### Adjusting the density of TiSiC2 (P-4m2) by biaxial strain in the (110) plane

For TiSiC2 (P-4m2), the task is to locate the biaxial strain in the (110) plane that gives a density of 3.673 g/cm³, with a tolerance of 0.005 g/cm³. The runs are done with LDA in VASP. The calculations can only be run at the following settings: -3, -2, -1 and 0 %.

At −2 %, the starting point, the result is 3.705 g/cm³. As stretching a crystal usually lowers its density, and the present value is too high, the search moves towards 0 %. With this setting we obtain 3.644 g/cm³. A straight line through the last two runs reaches the target at about −1.0 %. The nearest setting available is −1 %, which gives 3.672 g/cm³. This result is close enough to the target of 3.673 g/cm³, and the search stops after three runs.